# Finding the biaxial strain in the (0001) plane at which Si3N4 (P6_3/m) reaches a given volume per atom

The question is this. At which biaxial strain in the (0001) plane does the volume per atom of Si3N4 (P6_3/m) reach 10.78 Å³, within 0.03 Å³? Calculations with PET-OMat-S+D3(BJ) in UPET will answer it. Runs are possible at -2, -1, 0, +1 and +2 %, and at no other setting.

The first run, at -2 %, gives 10.12 Å³. So far the result is too low. It is known that stretching a crystal usually gives it more volume. The search therefore moves to 0 %. The value there is 10.44 Å³. Drawing a straight line through the last two points, we expect the target near +2.1 %. The run at +2 %, the nearest setting, gives 10.78 Å³. The result is close enough to 10.78 Å³. The search is complete after three runs.